For LiAl (Fd-3m), the pressure is sought at which the volume per atom equals 14.2 Å³ within a tolerance of 0.1 Å³. The volume per atom is calculated with PBE using GPAW 26.7.0. Calculations are available only at 0, 4, 8 and 12 GPa.

Starting at 0 GPa, the calculation gives 16.1 Å³. Because pressure lowers the volume per atom, a value that is too high points to 4 GPa as the next setting. This run gives 15.0 Å³. A linear estimate from the last two runs places the target at about 6.9 GPa. The run is made at 8 GPa, the nearest available setting, and gives 14.2 Å³. This lies within the tolerance, and no further runs are required.